## Tuning the strain along [0001] under uniaxial stress to reach a chosen volume per atom in InGaZnO4 (R3m)

The goal is a volume per atom of 11.594 Å³ for InGaZnO4 (R3m), within 0.008 Å³. We look for the strain along [0001] under uniaxial stress that gives it. The runs use PBEsol in VASP. Nothing between the listed points is computed. The available settings are -4.5, -3, -1.5 and 0 %.

We start at -4.5 %. The result is 11.550 Å³.
Right now we are too low. From physics, stretching a crystal usually gives it more volume. So the next run should use -1.5 %. That run gives 11.652 Å³.
A linear estimate from the last two points puts the target near -3.2 %. We run at -3 %, the closest available setting. That gives 11.599 Å³.
This is close enough. The run at -3 % gives 11.599 Å³. The search needed three runs.